**Identifying a crystal with a required minimum direct gap among crystals of space group P-3m1**

This section describes a search among 13 crystals of space group P-3m1 for a minimum direct gap of 1.9 eV (tolerance 0.1 eV). Candidates were calculated sequentially with HSE06 in VASP. The crystal structures had previously been relaxed with PBEsol. The candidates and their known mean atomic mass are as follows.

```
candidate   mean atomic mass (u)
BaCaLi2Sb2                    72
BaCaLi2Bi2                   102
BaCaLi2As2                    57
SnPb2Te2Se                   145
Y2AlN3                        41
SrZn2P2                       56
ScIn2N3                       53
Cs2PtC2                       97
Rb4TiPtF12                    45
Sr3HfTi2O9                    45
AlIn2N3                       50
Lu2GaInO6                     63
Ca3ZrTi2O9                    30
```

Among crystals of space group P-3m1, a higher mean atomic mass has in earlier results mostly gone with a smaller minimum direct gap. The selection of candidates was guided accordingly.

The calculation for Y2AlN3, the first candidate, gives 2.5 eV.

Being above the target, this result points to a higher mean atomic mass. SrZn2P2, with 56 u, was therefore calculated next and gives 1.9 eV.

The search thus ends with this crystal, whose value agrees with the target of 1.9 eV within the tolerance.